# Finding a match for a specified transverse speed of sound among crystals of two elements

The goal was to identify which of 9 crystals of two elements has a transverse speed of sound of 2.52 km/s to within 0.05 km/s. For this purpose, the transverse speed of sound was calculated with PBEsol in VASP, one candidate after another. The table below gives the known mean atomic mass for every candidate.

```
candidate	structure	mean atomic mass (u)
Ga12Mo	Im-3	71.7
SrCl2	Pnnm	52.8
MgS	P6_3mc	28.2
SiGe	rock salt	50.4
MnAu3	Cu3Au type	161.5
LiGa3	Cu3Au type	54.0
Au3Sn	I4/mmm	177.4
Ta2Ag3	I4/mmm	137.1
InBr	CsCl type	97.4
```

The choice of candidates was guided by earlier results for crystals of two elements, in which a higher mean atomic mass mostly goes together with a lower transverse speed of sound.

The first candidate, MnAu3, gives a transverse speed of sound of 1.27 km/s. As the value lies below the target, the search continued with Ga12Mo, which has a lower mean atomic mass of 71.7 u and gives 2.49 km/s. This crystal is therefore the one sought, and the search ended after two runs.